This search looks for the pressure that brings the band gap of K2Te (antifluorite) to 2.58 eV, to within 0.02 eV, using PBEsol in Quantum ESPRESSO. Runs are available at 0, 1.5, 3 and 4.5 GPa and at no other settings.

Starting at 0 GPa, the calculation returns 2.17 eV.
Since the opening run was already at an extreme setting and fell short, the search could only move in one direction from there. It turned next to 3 GPa, which yields 2.49 eV.
A linear estimate from the last two runs points to roughly 3.8 GPa, so the next run uses the nearest available setting, 4.5 GPa, and yields 2.59 eV.
That falls inside the tolerance, which brings the search to a close.

Here is the full set of runs, in the order in which they were performed.

```
pressure (GPa),band gap (eV)
0,2.17
3,2.49
4.5,2.59
```